The task: find the biaxial strain in the (100) plane at which BPO4 (I-4) has a density of 2.609 g/cm³, to within 0.020 g/cm³. We compute with PBEsol in VASP. The set of possible settings consists of -1.5, 0, +1.5 and +3 % and nothing in between.

The search begins at 0 %, which gives 2.738 g/cm³. We know that stretching a crystal usually lowers its density. With the current value too high, this points to +1.5 %, which yields 2.658 g/cm³. A straight line through the last two runs reaches the target at about +2.4 %. The nearest available setting, +3 %, gives 2.579 g/cm³. We find no setting that satisfies the tolerance. The target 2.609 g/cm³ falls between the results of the adjacent settings +1.5 % and +3 %. The nearer one is +3 %, at 2.579 g/cm³, and a straight line through both results crosses the target at about +2.4 %.